The aim of this series is to determine at which biaxial strain in the (11-20) plane the volume per atom of Ti6InPb (P-6m2) reaches 17.62 Å³, within 0.02 Å³. Calculations with PET-OMAD-S in UPET 0.3.1 are used to answer this. Calculations can be carried out only at the following settings: -3, -2, -1 and 0 %.

The initial run was made at -3 % and produced 17.45 Å³. The value obtained so far is too low. Since stretching a crystal usually gives it more volume, the next run was made at -2 %, which gives 17.56 Å³. On a straight-line estimate through the last two results, the target lies at about -1.5 %. The next run was therefore made at -1 %, the nearest possible setting, and gave 17.67 Å³. The available settings do not permit a result within the tolerance. The results for -2 % and -1 %, which are adjacent, bracket the target of 17.62 Å³ without either falling inside the tolerance. The setting -1 % comes nearest, with 17.67 Å³, and linear interpolation gives an estimate of about -1.5 % for the target.